## Tuning the band gap of AlGaIn3As3P2 (Cm) through the biaxial strain in the (001) plane

Using VASP 6.6.1 at the PBEsol level, I search for the biaxial strain in the (001) plane that brings the band gap of AlGaIn3As3P2 (Cm) to 0.276 eV, with a tolerance of 0.005 eV. Only the settings 0, +1, +2 and +3 % could be computed, so the answer has to be chosen from among them.

I begin at +2 %, where I find 0.362 eV.

This is too high, and a single run does not show which direction to take, so I run a second calculation at +1 %. It gives 0.372 eV.

Since the last step went the wrong way, I run at +3 % on the other side and find 0.279 eV.

With 0.279 eV at +3 %, the target of 0.276 eV is reached after three runs.